For TlPbI3 (Cmcm), the question was which biaxial strain in the (001) plane would bring the mean nearest-neighbour distance to 3.280 Å, within 0.001 Å. Runs with PET-MAD-S 1.6 in UPET 0.3.1 were made to settle it. Runs could be carried out only at 0, +1.2, +2.4 and +3.6 %, so the search was restricted to these settings.

The first run, at +2.4 %, gave 3.294 Å. At this stage the value was too high. It is known that stretching a crystal usually moves its atoms apart. The search therefore continued with 0 %, and the result was 3.281 Å. This was within the tolerance of the target, and the search ended after two runs.